Among 16 crystals that contain lithium, we look for one whose band gap comes to 5.458 eV, allowing 0.300 eV. The band gap is obtained with HSE06@PBE in GPAW, candidate by candidate. Geometries were taken from an earlier relaxation with LDA.

Each candidate's mean atomic mass is known beforehand and appears in the table below.

```
candidate,structure,mean atomic mass (u)
Li2SiGeO5,Cc,22
LiGaO2,P4/mmm,27
LiAsO3,R-3,26
LiNbO3,R-3c,30
NaLiZn3Te4,P-43m,82
KLiTaNbO6,R3,42
LiF,rock salt,13
Li2TaNbN4,C2/m,43
LiAlO2,R-3m,16
Li2NbBiO6,R-3,41
Na5LiS6,Amm2,26
LiGe3P3,Pmc2_1,45
RbLiO,P6_3/mmc,36
CaLiBi,half-Heusler,85
Li2HfO3,C2/m,40
LiBiO3,R-3c,53
```

Within crystals that contain lithium, earlier results show the band gap mostly falling as the mean atomic mass rises, so that a higher mean atomic mass points to a smaller band gap. This guides the selection.

For NaLiZn3Te4, the first candidate, the calculation gives 2.023 eV.

Being too low, the value points to a lower mean atomic mass. Accordingly, LiBiO3 (53 u) is calculated next, giving 1.875 eV.

The step to LiBiO3 did not bring the value closer to the target, despite the rule of thumb. Evidently the mean atomic mass is not the only factor, and the search proceeds. With the last value too low, LiGaO2 is taken next, as its mean atomic mass (27 u) is lower. The calculation yields 3.263 eV.

This is too low, so a crystal with a lower mean atomic mass comes next: LiF, with 13 u. It gives 12.149 eV.

Above the target as it is, this result calls for a crystal with a higher mean atomic mass. The choice falls on LiAsO3, with 26 u, which gives 5.595 eV.

Here the target of 5.458 eV is met, and the crystal in question has been found after five runs.